## Picking a crystal by its band gap among crystals that contain aluminium

We search 12 crystals that contain aluminium for a band gap of 2.5 eV, within 0.2 eV, calculating one candidate after another with HSE06 in the unnamed plane-wave code. Before these calculations, the structures had been relaxed with PBE.

This table gives the known mean atomic mass for every candidate.

| candidate | structure | mean atomic mass (u) |
|---|---|---|
| Sc8Al2GaInN12 | P-1 | 31.9 |
| Zr4AlN3 | P6_3/mmc | 54.2 |
| YScAl2O6 | Imm2 | 28.4 |
| YAl5N6 | C2/m | 25.7 |
| LaScAl2O6 | P-3m1 | 33.4 |
| Al4SbAsP2 | R3m | 45.8 |
| InAlN2 | P4/nmm | 42.5 |
| AlGa4Sb3AsP | P1 | 77.7 |
| AlGa2In2P5 | I-4m2 | 55.1 |
| Zr2NbAl3N6 | P3m1 | 36.7 |
| YAlIn2N4 | Pmm2 | 50.2 |
| ScAlN2 | Pmn2_1 | 25.0 |

We can use what is known for crystals that contain aluminium. In earlier results, those with a higher mean atomic mass mostly had a smaller band gap, so that is how we pick.

1. The first candidate is AlGa2In2P5, and its band gap comes out as 1.9 eV.
2. The result falls short, so we pick Zr4AlN3, whose mean atomic mass is lower at 54.2 u. We get 0.0 eV.
3. Zr4AlN3 went the wrong way despite its mean atomic mass. So mean atomic mass alone does not decide it, and the search goes on. Since that is too low, we choose LaScAl2O6, with a lower mean atomic mass of 33.4 u, and obtain 5.1 eV.
4. A linear estimate through the last two points suggests a mean atomic mass near 44.0 u. InAlN2, with 42.5 u, is the nearest candidate left, and it gives 2.5 eV.

That is close enough to 2.5 eV. This crystal is the answer, and the search took four runs.